## Selecting from films with (010) faces by electron affinity

The task is to find, among 10 films with (010) faces, one whose electron affinity equals 3.644 eV within 0.100 eV. Calculations with r2SCAN+D3(BJ) in VASP 6.6.1 are done one candidate at a time. Each structure had first been relaxed with a different method, r2SCAN. The table below gives the band gap of each candidate, taken from earlier calculations.

```json
[
  {"candidate": "GaIn2SbAs2(010)", "crystal structure": "Imm2", "film": "6.4 Å", "band gap (eV)": 0.5},
  {"candidate": "NaHO(010)", "crystal structure": "P2_1/m", "film": "5.1 Å", "band gap (eV)": 3.1},
  {"candidate": "Al3SbPN(010)", "crystal structure": "Cm", "film": "7.3 Å", "band gap (eV)": 1.4},
  {"candidate": "AlIn2Sb2As(010)", "crystal structure": "Imm2", "film": "19.8 Å", "band gap (eV)": 0.7},
  {"candidate": "BiSeI(010)", "crystal structure": "Pnma", "film": "8.5 Å", "band gap (eV)": 2.2},
  {"candidate": "CaCl2(010)", "crystal structure": "Pnnm", "film": "9.7 Å", "band gap (eV)": 5.9},
  {"candidate": "Al3GaIn2As3P3(010)", "crystal structure": "Cm", "film": "18.2 Å", "band gap (eV)": 1.5},
  {"candidate": "AlIn2P3(010)", "crystal structure": "Cc", "film": "3.5 Å", "band gap (eV)": 2.6},
  {"candidate": "Na3BiO4(010)", "crystal structure": "P2/c", "film": "13.4 Å", "band gap (eV)": 1.5},
  {"candidate": "KClO3(010)", "crystal structure": "P2_1/m", "film": "11.2 Å", "band gap (eV)": 5.8}
]
```

Earlier results suggest a rule that holds for films with (010) faces. Where the band gap is larger, the electron affinity is mostly smaller. We follow this rule in choosing candidates.

The starting candidate is KClO3(010). The value obtained is 1.267 eV. Too low. We move to a smaller band gap and select Al3GaIn2As3P3(010), with 1.5 eV. There the value is 4.035 eV. A straight line through the two latest results suggests a band gap of about 2.1 eV. Since BiSeI(010) lies nearest, at 2.2 eV, it is calculated next. The value is 3.921 eV. The result lies above the target. We therefore turn to a crystal with a larger band gap: AlIn2P3(010), at 2.6 eV. Its value is 3.180 eV. The search ends here without a match. The results so far, together with the rule that guided the search, place the wanted crystal at a band gap between 2.2 eV and 2.6 eV. None of the untried candidates lies in that range. The closest result was that of BiSeI(010), at 3.921 eV.